In this example we want to find the biaxial strain in the (100) plane at which the volume per atom of CF4 (C2/c) comes to 13.09 Å³, within 0.03 Å³. We answer this with calculations using HSE06+D3 in VASP. Only -3, -2, -1 and 0 % are available as settings for the runs, and any answer must be chosen from among them.

The first run is made at 0 % and gives a value of 13.43 Å³. Since the result so far is too high and since stretching a crystal usually gives it more volume, the sensible next step is -2 %. Running it gives 13.07 Å³. The result lies within the tolerance, which means the search is finished. Reaching 13.09 Å³ took two runs. For a more precise answer, interpolation between the runs puts exactly 13.09 Å³ at about -1.89 %.